Calculations with LAK in VASP are used to find the strain along [0001] under uniaxial stress at which the effective electron mass of La2O3 (P-3m1) matches 1.204 mₑ, with a tolerance of 0.005 mₑ. Runs were possible at -3.6, -2.4, -1.2 and 0 % only, and the discussion below is confined to these settings.

The search begins at -2.4 %, where the result is 1.237 mₑ. This value is above the target, and a single run does not reveal in which direction the setting should change. A second calculation is therefore made at 0 %, giving 1.306 mₑ.

The straight line defined by the last two results crosses the target at roughly -3.5 %. The run at -3.6 %, the nearest setting, gives 1.202 mₑ. This lies within the tolerance, and the search therefore ends after three runs.